To find the biaxial strain in the (110) plane that brings the strain normal to the plane of Li2La2Ti3O10 (I4/mmm) to 1.3 % (tolerance 0.1 %), we ran a series of PBEsol calculations in VASP. Only the settings -2, -1, +1 and +2 % are accessible in the present set of runs.

A first calculation at −1 % results in 0.6 %. At this stage the result was too low. It is known that a crystal that is stretched in a plane usually gets thinner across it, so −2 % was chosen next, giving 1.3 %. This lies within the tolerance, and the search for 1.3 % ended after two runs.